Which biaxial strain in the (0001) plane gives SiC (P6_3mc) a density of 3.13 g/cm³, to within 0.01 g/cm³? Calculations with Tersoff in LAMMPS 22 Jul 2025 are used to find out. Consider only 0, +1.5, +3 and +4.5 %, since runs at any other setting are not possible here.

Start with 0 %. The result is 3.21 g/cm³. The value so far is too high. Since stretching a crystal usually lowers its density, the next setting is +3 %. It gives 3.05 g/cm³.

A straight line through the last two runs reaches the target at about +1.5 %. The nearest available setting is +1.5 %, which gives 3.13 g/cm³. Since this agrees with the target 3.13 g/cm³ within the tolerance, the search stops here.